For Ba2HfTiO6 (P4/mmm), the biaxial strain in the (110) plane is sought that yields a strain normal to the plane of 1.086 %, with a tolerance of 0.100 %. Answers are obtained from LDA calculations carried out with VASP. The set of settings at which runs were possible comprises -1.6, -0.8, +0.8 and +1.6 % and no others.

An initial calculation at +1.6 % yields -1.004 %. The current value is too low. As a crystal that is stretched in a plane usually gets thinner across it, the appropriate next setting is -0.8 %, for which the calculation returned 0.521 %. From a linear estimate through the last two points, the target is expected near -1.69 %. We therefore run at -1.6 %, the closest available setting, and obtain 1.058 %. With this result inside the tolerance, the search is complete after three runs in total.